**Finding a crystal with a target formation energy among crystals of space group Fm-3m**

We want to find which of 13 crystals of space group Fm-3m has a formation energy of −0.89 eV/atom, within 0.10 eV/atom. We calculate the formation energy for one candidate at a time with PBEsol in GPAW. The following table gives the mean atomic mass for each candidate, which is known before the search.

```
candidate  mean atomic mass (u)
Cs2WI6                      135
SrHf2CdO6                    65
K3GaCl6                      40
Cs3Rb                       121
Sr2VInO6                     44
BaMnF6                       38
SrTi2PbO6                    49
SrZr2PbO6                    57
SrHf2PbO6                    75
K2AgWI6                     113
RbTl2BiI6                   146
Ba2LaPO6                     54
AuBi3                       206
```

The choice follows a trend from earlier results. In crystals of space group Fm-3m, the formation energy is mostly higher when the mean atomic mass is higher. For the first candidate, SrZr2PbO6, we obtain −2.92 eV/atom. To raise the result, we look for a crystal with a higher mean atomic mass. Cs2WI6, at 135 u, gives −0.93 eV/atom. That is close enough to −0.89 eV/atom, and the search ends with this crystal.